The 11 candidates are crystals of space group Cmcm, and the aim is a maximum zone-centre phonon frequency without LO shift of 240.0 cm⁻¹ within 30.0 cm⁻¹. Calculations use MACE-MPA-0+D3(BJ) in MACE, one candidate per run.

The candidates and their bulk modulus, taken from earlier calculations:

\begin{tabular}{lr}
\hline
candidate & bulk modulus (GPa) \\
\hline
CaAgPO4 & 97 \\
MgAgPO4 & 113 \\
LiAgS & 30 \\
CsAgO & 24 \\
CuAgSe & 44 \\
SnPbO3 & 87 \\
SiPbO3 & 123 \\
Lu3NbO7 & 165 \\
CdAgPO4 & 105 \\
SrAgPO4 & 85 \\
PbGeO3 & 113 \\
\hline
\end{tabular}

Among crystals of space group Cmcm, a higher bulk modulus has mostly gone with a higher maximum zone-centre phonon frequency without LO shift in earlier results. The choice is guided by this. The first candidate is Lu3NbO7, with a maximum zone-centre phonon frequency without LO shift of 924.0 cm⁻¹. To bring the result down, CuAgSe is calculated next, with a lower bulk modulus of 44 GPa. It gives 238.8 cm⁻¹. The target of 240.0 cm⁻¹ is met by this crystal. The search is complete after two runs.